The task: find the biaxial strain in the plane normal to [001] that gives MgS (rock salt) a volume per atom of 17.21 Å³, within 0.04 Å³. We use r2SCAN in the unnamed plane-wave code. Only the settings -3, -2.5, -2, -1.5, -1, -0.5 and 0 % are available for a run, and the search stays within them.

Starting at -0.5 %, we find 17.48 Å³. The current result is too high. Since stretching a crystal usually gives it more volume, the next run moves to -2 %, which gives 17.11 Å³. Drawing a straight line through the last two results, we expect the target at about -1.59 %. The closest setting we can use is -1.5 %, which yields 17.24 Å³. The search ends here, since the result matches 17.21 Å³ within the tolerance.